### Setting biaxial strain in the (100) plane to reach a chosen volume per atom in Al4Ni3 (C2/m)

The volume per atom of Al4Ni3 (C2/m) is to be brought to 13.72 Å³, within 0.03 Å³, by adjusting the biaxial strain in the (100) plane. All runs use EAM in LAMMPS. The runs were restricted to -2.4, -1.2, 0, +1.2 and +2.4 %, and no other settings can be evaluated.

Starting at 0 %, the value obtained is 13.90 Å³.

At this stage the result is too high. It is known that stretching a crystal usually gives it more volume. The search therefore moves to -1.2 %, where the value is 13.73 Å³. This meets the target within the tolerance. The search concludes after two runs.